For VMoS4 (single layer), which share of V replaced by Nb brings the lattice parameter a to 3.1849 Å, within 0.0050 Å? We calculate it with PBE, using the unnamed code. The available runs are at 0, 33.3, 66.7 and 100 % only.

The first calculation is at 33.3 %, and it gives 3.2168 Å.

This is above the target, and one run is not enough to know which way to move. At 66.7 % the result is 3.2488 Å.

From the last two runs, a straight line gives about 0 %. Closest available is 0 %, which gives 3.1853 Å.

This is close enough to 3.1849 Å, within the tolerance. The search ends after three runs.